Which of 10 crystals of space group Cm that contain sulfur has a formation energy of −0.33 eV/atom, within 0.02 eV/atom? I calculate the formation energy with PBE+D3 in SIESTA, one candidate at a time.

From earlier calculations I already know the mean nearest-neighbour distance of each candidate:

| candidate | mean nearest-neighbour distance (Å) |
|---|---|
| BiSbTe2S | 2.956 |
| Cd3HgTeS3 | 2.581 |
| Bi2Sb2Te4SeS | 2.999 |
| Sn4Se3S5 | 2.657 |
| In3Sb3Te4SeS4 | 2.776 |
| Zn3HgTeS3 | 2.426 |
| Mg3HgTeS3 | 2.521 |
| Ga7InSe4S4 | 2.435 |
| In3Sb3Te5SeS3 | 2.818 |
| Sb4SeS5 | 2.750 |

For crystals of space group Cm that contain sulfur, earlier results suggest that the formation energy is mostly higher where the mean nearest-neighbour distance is larger. I let this guide the search.

1. I start with Mg3HgTeS3, whose formation energy comes out as −1.08 eV/atom.
2. The result lies below the target. Next I take Bi2Sb2Te4SeS, with a larger mean nearest-neighbour distance of 2.999 Å, and obtain −0.25 eV/atom.
3. A straight line through the last two results puts the target at a mean nearest-neighbour distance of about 2.953 Å. Of the crystals left, BiSbTe2S comes nearest, with 2.956 Å, and it gives −0.25 eV/atom.
4. Since the value is too high, I choose a crystal with a smaller mean nearest-neighbour distance, namely In3Sb3Te4SeS4 at 2.776 Å. Its result is −0.38 eV/atom.
5. A linear estimate based on the last two results points to a mean nearest-neighbour distance of about 2.845 Å. With 2.818 Å, In3Sb3Te5SeS3 is the closest candidate left. It gives −0.34 eV/atom.

This is the crystal I was looking for, so the search ends here.